### Which biaxial strain in the (001) plane gives Si5GeN8 (Pm) the strain normal to the plane we want?

At which biaxial strain in the (001) plane does the strain normal to the plane of Si5GeN8 (Pm) reach -1.466 %, within 0.100 %? I answer this with MACE-MPA-0+D3(BJ) calculations in MACE. Runs are available at -2, -1, +1 and +2 % and at no other setting.

My first run, at -1 %, gives 0.746 %. The current result is too high. I use the fact that a crystal that is stretched in a plane usually gets thinner across it to choose the side, and run +1 %. The result is -0.755 %. By a straight line through the two most recent points, the target lies at about +1.9 %. At +2 %, the closest setting I can use, I get -1.513 %. Close enough: the search finishes here, after three runs in total.